Adjusting the share of S replaced by Se until ZnS (wurtzite) has the required lattice parameter c

I looked for the share of S replaced by Se at which the lattice parameter c of ZnS (wurtzite) hits 6.3537 Å (tolerance 0.0200 Å), using PET-OMat-S in UPET. Runs are only available at 0, 16.7, 50, 83.3 and 100 %.

The first run, at 50 %, gives 6.4730 Å. Too high, but one run can't show which way to move. A second run at 16.7 %: 6.3620 Å. This is within the tolerance, and the search is done.